Which of these 9 crystals that contain tellurium has a bulk modulus of 148.98 GPa, within 0.60 GPa? I calculated the bulk modulus one candidate at a time with MACE-MPA-0 in MACE. From earlier calculations, the mean nearest-neighbour distance of each candidate is already known:

| candidate | structure | mean nearest-neighbour distance (Å) |
|---|---|---|
| MnCd5Te4Se2 | Cm | 2.7109 |
| Sc3CuTe2S3 | P-62m | 2.4181 |
| MoTeO6 | P4mm | 1.8764 |
| Mg2Zn2TeSe3 | R3m | 2.5665 |
| Ba2Te3 | I4_1md | 3.2119 |
| Sn8Pb2Te8SeS | Cmmm | 3.1149 |
| AlInAg2Te4 | P222_1 | 2.7468 |
| GeTe | R3m | 2.8446 |
| Eu2TeS | P4/mmm | 3.1192 |

Earlier results for crystals that contain tellurium show that those with a larger mean nearest-neighbour distance mostly have a lower bulk modulus. That guides which candidate to try.

Candidate 1 is Mg2Zn2TeSe3, with a bulk modulus of 44.92 GPa.

The result is below the target, so the next candidate should have a smaller mean nearest-neighbour distance. MoTeO6 has 1.8764 Å and comes out at 148.95 GPa.

That is the one. Finished after two runs.